At which share of V replaced by Hf does the formation energy of TiV3Mo8 (P-4m2) reach -0.1117 eV/atom, within 0.0200 eV/atom? Calculations with PET-OMat-S in UPET answer this. Runs are possible only at the following settings: 0, 33.3, 66.7 and 100 %.

First run at 66.7 %: 0.0129 eV/atom. This is too high, and one run does not show which way to go. A second run at 33.3 % gives 0.1446 eV/atom.

A straight line through the last two runs reaches the target at about 98 %. The nearest available setting, 100 %, gives -0.1154 eV/atom. That meets the target: 100 %, with -0.1154 eV/atom.